Among 12 point defects in crystals that contain silver, a crystal is sought with a change in volume per atom of −1.4 %, within a tolerance of 0.1 %. The change in volume per atom of each candidate is calculated in turn with GFN1-xTB, using tblite 0.8.0.

The candidates, together with their distances to the site's neighbours from earlier calculations, are listed below.

| candidate | crystal structure | defect | mean distance to neighbours (Å) |
|---|---|---|---|
| Ag | fcc | 12.5% Au | 2.997 |
| CuAg3Cl4 | P-43m | Zn-doped, cell of 32 atoms | 2.295 |
| Cu5AgI6 | Pm | 8.33% Te | 2.582 |
| Ag3Br2Cl | P-3m1 | Zn-doped, cell of 24 atoms | 2.898 |
| AgI | zinc blende | Na-doped, cell of 32 atoms | 2.954 |
| Ag4Br3Cl | Pm-3m | Zn-doped, cell of 32 atoms | 2.931 |
| MgAg6Cl8 | Fm-3m | S-doped, cell of 30 atoms | 2.613 |
| Ag2BrCl | R-3m | 12.5% Zn, −1.5% biaxial strain in the (0001) plane | 2.894 |
| CuAgHgI4 | P222 | Sb-doped, cell of 28 atoms | 2.915 |
| AgBr | wurtzite | Cl-doped, cell of 48 atoms | 2.644 |
| AgCl | rock salt | I-doped, cell of 32 atoms | 2.936 |
| ZnAg2I4 | Pmn2_1 | Li-doped, cell of 28 atoms | 2.715 |

For point defects in crystals that contain silver, earlier results suggest that a larger distance to the site's neighbours usually accompanies a larger change in volume per atom, and the candidates are chosen with this in mind.

For Cl-doped AgBr, the first candidate, the calculation yields −0.5 %. Being too high, this value points to a crystal with a smaller distance to the site's neighbours. Cu5AgI6 with 8.33% Te, with 2.582 Å, is calculated next and gives −1.4 %. The result matches the target of −1.4 %, so this crystal is the one sought.